Which pressure gives GaN (wurtzite) the wanted lattice parameter c

The goal is the pressure at which GaN (wurtzite) has a lattice parameter c of 5.1188 Å, to within 0.0060 Å. Runs use LDA in CP2K. Only the settings 0, 4, 8 and 16 GPa are available for runs.

Starting at 0 GPa, the result is 5.1677 Å. Pressure usually shortens the lattice parameters. With the value so far too high, the search continues at 4 GPa, which yields 5.1350 Å. Not far enough yet. Going further, to 8 GPa, gives 5.1051 Å. Between 4 GPa and 8 GPa there is no further setting, and the target 5.1188 Å lies between their results. Neither is within the tolerance. The closest result is 5.1051 Å, from 8 GPa. Interpolating linearly, the target would be met at about 6.2 GPa.